### Finding the biaxial strain in the (001) plane that gives GeSnC2 (Cm) a chosen density

For GeSnC2 (Cm), we look for the biaxial strain in the (001) plane that gives a density of 6.52 g/cm³ (within 0.01 g/cm³). Calculations with PBEsol in GPAW will tell us. The available settings are -0.5, 0, +0.5 and +1 %. No values in between can be computed here.

First try: 0 %. This gives 6.47 g/cm³.
We are too low at the moment. Recall that stretching a crystal usually lowers its density. This points us to -0.5 %, which gives 6.53 g/cm³.
This is within the tolerance, and the search ends. In total we made two runs.
An interpolation between runs puts exactly 6.52 g/cm³ at roughly -0.417 %.